Among 13 crystals that contain bromine, which one reaches a minimum direct gap of 2.770 eV within 0.100 eV? The minimum direct gap is calculated for a single candidate at a time, using PBEsol in VASP.

The following table summarises what earlier calculations tell us about the formation energy of each candidate.

| candidate | structure | formation energy (eV/atom) |
|---|---|---|
| Na4BrCl3 | P4/mmm | -1.66 |
| Cs2Ge2I3Br3 | Cm | -1.14 |
| Rb3I2Br | P4/mmm | -1.68 |
| K6Br4O | R-3c | -1.65 |
| Na3BrCl2 | P-3m1 | -1.78 |
| RbBr2Cl | P4/mmm | -1.10 |
| RbZnBr3 | P6_3/mmc | -1.34 |
| Mg2BrCl3 | P-6m2 | -1.63 |
| CsBr | P6_3/mmc | -1.86 |
| NaBr | rock salt | -1.67 |
| Cs2Pb2BrCl5 | I4/mmm | -1.52 |
| CsSnBrCl2 | P4/mmm | -1.44 |
| Cs2ZrBr6 | Fm-3m | -1.83 |

Earlier results for crystals that contain bromine show that those with a higher formation energy mostly have a smaller minimum direct gap, and we use this to guide the choice. The first candidate is CsSnBrCl2, and its minimum direct gap comes out as 0.233 eV. To bring the result up, we choose CsBr, whose formation energy is lower at -1.86 eV/atom. The calculation gives 4.162 eV. From the last two results, a straight line reaches the target at a formation energy of about -1.71 eV/atom. We take Rb3I2Br (-1.68 eV/atom), the nearest remaining candidate, and get 3.533 eV. Going by a linear estimate through the last two results, the target lies at a formation energy near -1.46 eV/atom. Among the remaining crystals, Cs2Pb2BrCl5 is closest with -1.52 eV/atom, and it gives 1.675 eV. A straight line through the last two results puts the target at a formation energy of about -1.61 eV/atom. Of the candidates left, Mg2BrCl3 comes nearest (-1.63 eV/atom), and it gives 2.857 eV. So this is the crystal in question, and no further candidates need to be checked.